Suppose we need the lattice parameter a of NiPdPt2Si4 (Pm) to be 5.396 Å, within 0.003 Å. Calculations with LDA in SIESTA 5.4.2 tell us which pressure achieves this. Calculations are available only at the following settings: 0, 2, 4 and 8 GPa.

We begin at 8 GPa and obtain 5.347 Å. The value so far is too low. Since pressure usually shortens the lattice parameters, the next setting to try is 4 GPa, which gives 5.378 Å.

From a linear estimate based on the last two runs, the target should be reached near 1.7 GPa. The closest setting we can use is 2 GPa, and it yields 5.394 Å. This is close enough to 5.396 Å to end the search, which took three runs in total.